The task is to find the biaxial strain in its plane at which the minimum direct gap of MoS2 (single layer) reaches 1.816 eV, within 0.030 eV. Calculations with HSE06 in VASP answer this. A prior relaxation with PBEsol provided the structures for these calculations. Calculations are available only at 0, +1, +2 and +4 %.

At +2 %, the first run gives 2.035 eV. The value so far is above the target. The direction of change is not yet known. A second run at +4 % gives 1.796 eV. The target of 1.816 eV is reached within the tolerance. The search ends after two runs. Interpolation between the runs puts exactly 1.816 eV at about +3.83 %.